## Finding the biaxial strain in the (001) plane that gives AlCuAsBr (I2_12_12_1) a chosen band gap

We want the biaxial strain in the (001) plane at which AlCuAsBr (I2_12_12_1) has a band gap of 1.37 eV, within 0.01 eV. To find it, runs are made with MS2 in GPAW. All structures had first been relaxed with PBE, and the calculations were then done on them. The choice of settings is limited to -1.6, -0.8, 0, +0.8 and +1.6 %, and no further values can be calculated.

The first run, at 0 %, gives 1.29 eV.

The value is too low. A single run cannot tell us in which direction to move, so we try -1.6 % next, which gives 1.19 eV.

A straight line through the last two runs reaches the target at about +1.28 %. The nearest available setting is +1.6 %, which gives 1.36 eV.

With 1.36 eV at +1.6 %, the result is close enough to 1.37 eV, and the search ends after three runs.